# Finding a crystal with a chosen effective electron mass among crystals that contain oxygen

Out of 11 crystals that contain oxygen, we look for one with an effective electron mass of 0.28 mₑ, within 0.04 mₑ, and compute the effective electron mass one candidate at a time with PBEsol in VASP.

Earlier calculations tell us the band gap of all the candidates. Let us write them down.

```
candidate           band gap (eV)
HfTiSiSnO8 (I-4m2)            2.6
Si2SnO6 (C2/c)                3.2
HgSiH2O4 (Pm)                 0.9
HfSi3O8 (Cmmm)                3.3
CsLiTa2O6 (R3m)               2.7
LaScHf2O7 (C2/c)              4.1
NbAlO4 (P2/c)                 3.2
Hf2ZnGeO6 (R3)                2.3
Pb3O4 (P4_2/mbc)              1.2
Rb3BrO (Pm-3m)                0.4
Sr2TaAlO6 (C2/m)              3.6
```

For crystals that contain oxygen, earlier results tell us something useful: when the band gap is larger, the effective electron mass is mostly larger too. So we let the band gap steer the search.

The first candidate is CsLiTa2O6, which gives 0.69 mₑ.

Since we're above the target, we try Hf2ZnGeO6, with its smaller band gap of 2.3 eV. It gives 0.69 mₑ.

Too high. We move to a smaller band gap and take Pb3O4, whose band gap is 1.2 eV. It gives 0.36 mₑ.

The linear estimate from our last two results points to a band gap of about 0.9 eV. We take HgSiH2O4, nearest at 0.9 eV, and get 0.31 mₑ.

So this is the crystal we are looking for, and we stop after four runs.